The aim was to find which of 9 crystals of 5 elements has a mean nearest-neighbour distance of 2.53 Å, within 0.05 Å. Candidates were calculated one after another using r2SCAN in GPAW.

The mean atomic mass of each candidate is already known and is listed below.

| candidate | structure | mean atomic mass (u) |
|---|---|---|
| KSrCO3F | P-6m2 | 29 |
| Rb2SnI4BrCl | I4mm | 101 |
| Sr2CaMgC4O12 | Pm | 24 |
| In6Sb2As2PN | Cm | 94 |
| Sn8Pb2Te8SeS | Cmmm | 125 |
| Si2Ge3SnPbC | Pm | 76 |
| Na2CdSnSe3S | Cm | 68 |
| TaNbWMoN4 | Pmm2 | 76 |
| SrTiSnPbO6 | F-43m | 56 |

The search is guided by a trend seen in earlier results for crystals of 5 elements. In these, a higher mean atomic mass is mostly accompanied by a larger mean nearest-neighbour distance. We started with Sr2CaMgC4O12, which gave 1.51 Å. With the result below the target, we turned to Rb2SnI4BrCl, whose mean atomic mass of 101 u is higher. It yielded 3.00 Å. The last result exceeded the target. We therefore moved to a lower mean atomic mass and calculated Na2CdSnSe3S (68 u), obtaining 2.56 Å. It is therefore the crystal that was looked for. The search required three runs.